This entry records a search for the isotropic strain at which BeTe (rock salt) has a volume per atom of 17.32 Å³, to within 0.01 Å³. All runs use PBEsol in the unnamed plane-wave code. It should be recorded that runs were possible at -2.43, -2.38, -0.79, 0, +1.04, +2.49 and +4.72 % and at no other settings.

Starting at 0 %, the calculation yielded 18.64 Å³. The present result is too high, and because a stretched lattice has more volume per atom, the appropriate side of the range is clear. The next run, at -2.43 %, returned 17.31 Å³.

The result agrees with the target of 17.32 Å³ within the tolerance, so no further runs are needed. The search took two runs. Interpolation between the runs places exactly 17.32 Å³ near -2.4117 %.